Using PBEsol in GPAW 26.7.0, we searched for the pressure giving a density of states near the Fermi level of 0.58 states/eV per atom for CaHfFe2O6 (R32), to within 0.01 states/eV per atom. Runs were possible only at 0, 1.5, 3 and 6 GPa.

At 0 GPa, the first result was 0.48 states/eV per atom. Because the first run, at an extreme setting, already gave a value that was too low, the search could only move in one direction. 1.5 GPa came next and gave 0.49 states/eV per atom. The direction was right but the step too small, so we tried 3 GPa. This gave 0.51 states/eV per atom. The last step went the right way but not far enough, so the next run was at 6 GPa. It gave 0.57 states/eV per atom. The value was within the tolerance, which ended the search.